Among 9 crystals that contain sulfur, we seek a crystal whose formation energy equals −1.283 eV/atom to within 0.050 eV/atom. Candidates are calculated one after the other with PBE, using SIESTA. The volume per atom of each candidate is known from earlier calculations and is listed in the following table.

```
candidate,structure,volume per atom (Å³)
ZrTiS3O,Amm2,18.53
Pb3TeSeS,Cm,31.87
Ag2As2TeSe2S3,Cm,28.47
NbCu3S4,P-43m,21.57
WSnS5,I4mm,32.10
ZrTiS4,P-4m2,19.76
InAgTeS,P1,30.45
Zn5SeS4,Imm2,21.20
Li2CdSnS4,Pmn2_1,23.64
```

For crystals that contain sulfur, previous calculations indicate that the formation energy is mostly higher where the volume per atom is larger. The candidates are selected on this basis.

The first candidate is Li2CdSnS4, whose formation energy comes out as −0.901 eV/atom.

Since the value is too high, the search moves to a smaller volume per atom and takes ZrTiS4 (19.76 Å³), which yields −1.308 eV/atom.

The crystal thus meets the target of −1.283 eV/atom, and no further candidate is examined.